The change in volume per atom is calculated with PBE+D3(BJ) in VASP for one candidate at a time, until one of 10 point defects in crystals that contain rhenium gives −0.59 % within 0.10 %. For each candidate, the distance to the site's neighbours from previous calculations is shown in the table below.

\begin{tabular}{lrrr}
\hline
candidate & crystal structure & defect & mean distance to neighbours (Å) \\
\hline
ReW3Se2S6 & Cm & 25\% P & 2.42 \\
ReMoS4 & C2/m & Se-doped, cell of 24 atoms & 2.54 \\
ReMo2S6 & Cm & 4.17\% P & 2.43 \\
VReS4 & P-6m2 & 6.25\% Sb & 2.83 \\
ReMoSe2S2 & C2/m & 12.5\% Sb & 2.77 \\
ReSeS & P-1 & 25\% Cl & 2.62 \\
HfReSe2S2 & P-6m2 & As-doped, cell of 24 atoms & 2.61 \\
ReMo3S8 & Pmm2 & Fe-doped, cell of 24 atoms & 2.33 \\
ReMo3Se4S4 & Pm & 25\% Br & 2.85 \\
ReMoSn2S8 & Pmm2 & Zr-doped, cell of 24 atoms & 2.58 \\
\hline
\end{tabular}

For point defects in crystals that contain rhenium, earlier calculations indicate that the change in volume per atom is mostly larger where the distance to the site's neighbours is larger. Candidates are selected with this in mind.

The search starts with As-doped HfReSe2S2, for which 0.24 % is obtained.

This is too high, so a crystal with a smaller distance to the site's neighbours is taken next: Se-doped ReMoS4, with 2.54 Å. It gives 1.29 %.

Se-doped ReMoS4 does not follow the rule of thumb, as its result moved away from the target. The distance to the site's neighbours thus does not account for everything, and the search is continued. Since the value is too high, Fe-doped ReMo3S8 is calculated next for its smaller distance to the site's neighbours of 2.33 Å. The result is −1.11 %.

A straight line through the last two results puts the target at a distance to the site's neighbours of about 2.38 Å. ReW3Se2S6 with 25% P comes nearest among those left (2.42 Å) and gives −0.60 %.

This matches −0.59 % within the tolerance, so the search is concluded with this crystal.